This search looked for a crystal among 11 crystals of space group R-3 whose maximum zone-centre phonon frequency without LO shift was 672.08 cm⁻¹ to within 30.00 cm⁻¹. Each candidate was calculated separately with PBE in VASP 6.6.1. The following values of volume per atom, one per candidate, came from earlier calculations.

| candidate | volume per atom (Å³) |
|---|---|
| ZnSiCl6 | 21.54 |
| MgCdC2O6 | 10.75 |
| MgSnO3 | 11.70 |
| BaTiO3 | 14.89 |
| CaPtF6 | 16.04 |
| Li2WGeO6 | 9.83 |
| Li2NbSbO6 | 10.79 |
| CaTiO3 | 12.44 |
| HfMoH2O6 | 9.17 |
| TaNbAg2O6 | 12.42 |
| CsSbF6 | 20.06 |

For crystals of space group R-3, earlier results indicated that maximum zone-centre phonon frequency without LO shift mostly fell as volume per atom rose, with a larger volume per atom giving a lower maximum zone-centre phonon frequency without LO shift. Candidates were chosen accordingly.

Starting with CsSbF6, the result was 611.67 cm⁻¹. The result was below the target, so the next candidate had a smaller volume per atom. This was CaPtF6 (16.04 Å³), which gave 595.77 cm⁻¹. Contrary to the rule of thumb, CaPtF6 moved the result away from the target. This showed that volume per atom alone did not decide the outcome, and the search went on. Since the last result fell short of the target, BaTiO3 was tried next, as its volume per atom of 14.89 Å³ was smaller. It gave 661.53 cm⁻¹. Its result lay close enough to the target of 672.08 cm⁻¹, so this was the crystal that was looked for.